# Search over share of Si replaced by C for a given bulk modulus of Si (diamond)

For Si (diamond), the share of Si replaced by C is sought at which the bulk modulus equals 97.4 GPa within 20.0 GPa. The search uses PBEsol as implemented in GPAW. Runs may be carried out at 0, 37.5, 62.5, 75 and 100 %, and at no other settings.

The search begins at 62.5 %, where the value is 251.5 GPa. This is above the target, and a single run does not show which way to move, so a second run is made at 100 %. It gives 452.9 GPa. On a linear estimate from the two most recent runs, the target lies near 34 %. A run at 37.5 %, the nearest available setting, gives 164.3 GPa. The last step went the right way but not far enough, so the next run is at 0 %, further on. It gives 93.7 GPa. The result is within tolerance, which concludes the search. Interpolation between the results puts the setting for exactly 97.4 GPa at approximately 2.0 %.